One at a time, 14 crystals of two elements are calculated with PBE in VASP until one reaches a volume per atom of 26.1 Å³, within 0.6 Å³.

Known mean atomic masses of the candidates:

| candidate | structure | mean atomic mass (u) |
|---|---|---|
| B2P3 | Pm-3m | 22.9 |
| BI | P6/mmm | 68.9 |
| ZnBi3 | Cu3Au type | 173.1 |
| Co2Ru | antifluorite | 73.0 |
| SnO3 | P-1 | 41.7 |
| TaAl4 | P1 | 57.8 |
| GaS3 | Cu3Au type | 41.5 |
| Be2Se3 | P6mm | 51.0 |
| RbAl3 | I4/mmm | 41.6 |
| Ca2Zr | antifluorite | 57.1 |
| GaSb2 | CdI2 type | 104.4 |
| TiC | P6/mmm | 29.9 |
| BAs | I4/mcm | 42.9 |
| IrB3 | I4/mmm | 56.2 |

Among crystals of two elements, earlier results link a higher mean atomic mass to a larger volume per atom in most cases. The search uses this.

1. The search starts with RbAl3, which gives 24.2 Å³.
2. Since the result lies below the target, IrB3 comes next, with a higher mean atomic mass of 56.2 u. Its value is 8.5 Å³.
3. For IrB3, the result moved away from the target. The mean atomic mass is only a rough guide, and another candidate comes next. Since the result lies below the target, GaSb2 comes next, with a higher mean atomic mass of 104.4 u. Its value is 25.8 Å³.

The search ends here. This crystal meets the target of 26.1 Å³.